# Band gap target across crystals of space group Fd-3m

This search looks for a crystal among 12 crystals of space group Fd-3m whose band gap comes to 1.09 eV, to within 0.20 eV. Each is calculated in turn with HSE06@PBE in GPAW 26.7.0. The crystal structures used here had been relaxed with r2SCAN. Mean atomic mass is already known for all candidates:

| candidate | mean atomic mass (u) |
|---|---|
| CsGaO2 | 58.7 |
| LiTaO3 | 47.2 |
| SnSe2 | 92.2 |
| HfS2 | 80.9 |
| In2Ge2O7 | 44.3 |
| Lu2Si2O7 | 47.1 |
| SnS2 | 60.9 |
| TaTlO3 | 86.7 |
| NaTaO3 | 50.4 |
| SiO2 | 20.0 |
| HfO2 | 70.2 |
| Zr3N4 | 47.1 |

Guide for the selection: in earlier results for crystals of space group Fd-3m, mean atomic masses and band gaps mostly move in opposite directions.

Starting with In2Ge2O7, the band gap comes out as 3.03 eV. This is too high, so a crystal with a higher mean atomic mass comes next: SnS2, whose mean atomic mass is 60.9 u. It gives 2.02 eV. A straight line through the last two results puts the target at a mean atomic mass of about 76.2 u. Closest remaining: HfS2 (80.9 u), giving 1.53 eV. Result too high. Next candidate TaTlO3, mean atomic mass 86.7 u, higher than before. Result 1.05 eV. Target met. This crystal ends the search after four runs.